Here we search for the share of Sr replaced by Ba that brings the lattice parameter a of SrS (rock salt) to 6.18 Å within 0.02 Å, using PBE in GPAW 26.7.0. The available settings are 0, 25, 75 and 100 %, and no others can be used for a run.

The starting run at 100 % comes out at 6.45 Å. The first run used a setting at one end of the range, and its value came out too high. That leaves only settings on one side, so the next run uses 25 %, which gives 6.17 Å. Since this lies within the tolerance, we stop here.